## Finding the biaxial strain in the (0001) plane that gives WS2 (P6_3/mmc) a chosen in-plane stress

For WS2 (P6_3/mmc), the in-plane stress is to reach -7.57 GPa, within 0.70 GPa. The biaxial strain in the (0001) plane needed for this is found with PBE+D3(BJ) calculations in GPAW. Runs are available only at -2.4, -1.2, +1.2 and +2.4 %.

The first setting is -1.2 %. It gives -3.81 GPa. The next run uses -2.4 % and gives -7.99 GPa. This choice follows from the last result, which was too high, and from the fact that more stretching needs more tensile stress. This is within the tolerance. The search ends here. Between the runs, an interpolation gives -2.28 % as the setting for exactly -7.57 GPa.